Finding the strain along [010] under uniaxial stress that gives MgCd2Te2Se (Cm) a set mean nearest-neighbour distance

Using VASP with r2SCAN+D4, we change the strain along [010] under uniaxial stress for MgCd2Te2Se (Cm) until its mean nearest-neighbour distance lies within 0.0005 Å of 2.6724 Å. Only -1.5, 0, +1.5 and +3 % are available as settings for the runs.

At +3 %, the first result is 2.6757 Å. So far the result is too high, and stretching a crystal usually moves its atoms apart. The search therefore moves to +1.5 % and obtains 2.6725 Å. The result is close enough to 2.6724 Å, and the search ends here.